Our aim is to tune the pressure until the minimum direct gap of Si2GeN4 (R3m) equals 2.75 eV within 0.01 eV, with every step computed using LDA in Quantum ESPRESSO 7.5. The settings available for the runs are limited to 0, 2.5, 5, 7.5 and 10 GPa.

At 0 GPa, the initial run gives a value of 2.64 eV. With the first setting at the end of the range giving a value that is too low, there is only one direction left in which to look. The search therefore continues with 2.5 GPa, which yields 2.68 eV.

Drawing a straight line through the two latest results, we expect the target near 6.9 GPa. We therefore run at 7.5 GPa, the closest setting available, and obtain 2.75 eV. That is within the tolerance around the target of 2.75 eV, which brings the search to an end.